Screening crystals of space group P4/mmm that contain oxygen for a target longitudinal speed of sound

The search looked for a longitudinal speed of sound of 2.83 km/s, within 0.20 km/s, among 12 crystals of space group P4/mmm that contain oxygen. Each candidate was calculated in turn in SevenNet at the SevenNet-l3i5 level.

Values of mean nearest-neighbour distance from earlier calculations were available for all candidates and are given below.

```
candidate  mean nearest-neighbour distance (Å)
Cs2TaNbO6                               2.2443
Sr2LiAuO4                               2.2040
TiSnPb2O6                               2.1561
Ba2MnHgO4                               2.2766
Mg2ZrHfO6                               2.2134
Ca6GeSnO2                               2.5943
NaSr2AuO4                               2.2301
InAgO                                   2.3279
TaPbNO2                                 2.2018
ZrTiGe2O6                               2.0903
Nb4TlO5F                                2.2083
ReMoO6                                  1.8974
```

Among crystals of space group P4/mmm that contain oxygen, a larger mean nearest-neighbour distance had mostly gone with a lower longitudinal speed of sound in earlier results. The choice was guided by this.

NaSr2AuO4 was calculated first. Its longitudinal speed of sound was 4.50 km/s. Since the value exceeded the target, the next candidate was InAgO, with a larger mean nearest-neighbour distance of 2.3279 Å. Its result was 2.92 km/s. The crystal therefore met the requirement, and the search stopped here.